Exercise: at which pressure does the density of SrTiAl2O6 (R32) reach 4.58 g/cm³, within 0.01 g/cm³? We answer this with rigid-ion Morse calculations in LAMMPS. Consider only 0, 2.5, 5 and 7.5 GPa, since runs at any other setting are not possible here.

The first run, at 2.5 GPa, gives 4.56 g/cm³. The current result is too low. It is known that pressure raises the density. The search therefore moves to 5 GPa, which gives 4.62 g/cm³. No available setting meets the tolerance. The target 4.58 g/cm³ falls between the results for 2.5 GPa and 5 GPa, which are adjacent settings. The closest result is 4.56 g/cm³, at 2.5 GPa. A straight line between the two results gives about 3.3 GPa for the target.